**B2SbAs (R3m): strain along [0001] under uniaxial stress required for a given mean nearest-neighbour distance**

Calculations with PBEsol in GPAW 26.7.0 are used to find the strain along [0001] under uniaxial stress at which the mean nearest-neighbour distance of B2SbAs (R3m) equals 2.113 Å to within 0.001 Å. Only -0.75, 0, +0.75 and +1.5 % are available as settings for the runs.

The first run, at -0.75 %, gives 2.108 Å. The result so far is too low, and stretching a crystal usually moves its atoms apart. On that basis the search continues with +0.75 %, which returns 2.119 Å. A straight line through the two latest points meets the target near -0.07 %, so 0 % is chosen. Result: 2.113 Å. That meets the target of 2.113 Å within the set tolerance, so no further runs are needed.

All runs from this section are given below in order of execution.

```
strain (%)  mean nearest-neighbour distance (Å)
-0.75                                     2.108
0.75                                      2.119
0                                         2.113
```